For K2FeCoSe4 (C2), the aim is a density of 3.841 g/cm³ within 0.010 g/cm³, reached by varying the biaxial strain in the (001) plane. The runs use MACE-MPA-0 in MACE 0.3.16. Calculations are available only at the settings -2.4, -1.2, 0, +1.2 and +2.4 %.

At +2.4 %, the initial run gives 3.801 g/cm³.

Physical reasoning fixes the next step. The present value is too low, and stretching a crystal usually lowers its density, so the search continues with +1.2 %, giving 3.866 g/cm³.

The search ends without a setting that satisfies the tolerance. The results for +1.2 % and +2.4 %, adjacent among the available settings, bracket the target of 3.841 g/cm³ without falling within the tolerance of it. The closest result is 3.866 g/cm³, obtained with +1.2 %. A straight line between the two results meets the target near +1.7 %.